The search covers 8 crystals that contain copper, looking for a mean nearest-neighbour distance of 2.118 Å within 0.020 Å, and each candidate is calculated individually with SevenNet-0 in SevenNet. The mean atomic mass is already known for every candidate and is listed below.

```
candidate   structure  mean atomic mass (u)
CuO         rock salt                  39.8
SrCuSO           Pmmm                  49.8
La2Cu2PbO6     I4/mmm                  64.4
TiNbCu4         F-43m                  65.8
CuAuSn8          C222                 121.0
CoCu2SnSe4         C2                  77.6
Li2Cu2TeO6       C2/m                  33.1
In2CuPSe2       I-4m2                  80.4
```

Since earlier results for crystals that contain copper show that a higher mean atomic mass mostly comes with a larger mean nearest-neighbour distance, that relation is used to decide which candidate to try.

For the first candidate, TiNbCu4, the calculated mean nearest-neighbour distance is 2.561 Å.

As the result lies above the target, the search continues with Li2Cu2TeO6, where the mean atomic mass is lower at 33.1 u, and obtains 1.987 Å.

Following a linear estimate based on the last two results, a mean atomic mass near 40.6 u should hit the target. Among the candidates left, CuO (39.8 u) is nearest and gives 2.119 Å.

This is the crystal we were looking for, so the search stops here.